Sought: the biaxial strain in the (0001) plane at which Zr3CN (R3c) has a volume per atom of 14.82 Å³, within 0.04 Å³. Calculated with LDA in SIESTA 5.4.2. The settings open to calculation are 0, +1.2, +2.4 and +3.6 %, and no others.

At 0 % the result is 14.36 Å³.
The current value is too low. It is known that stretching a crystal usually gives it more volume. The next setting is therefore +1.2 %, giving 14.59 Å³.
The last two runs, joined by a straight line, put the target at about +2.4 %. The run at +2.4 %, nearest available, gives 14.82 Å³.
This is within the tolerance. The search is complete after three runs.

Each run described above appears in the following table, in chronological order.

| strain (%) | volume per atom (Å³) |
|---|---|
| 0 | 14.36 |
| 1.2 | 14.59 |
| 2.4 | 14.82 |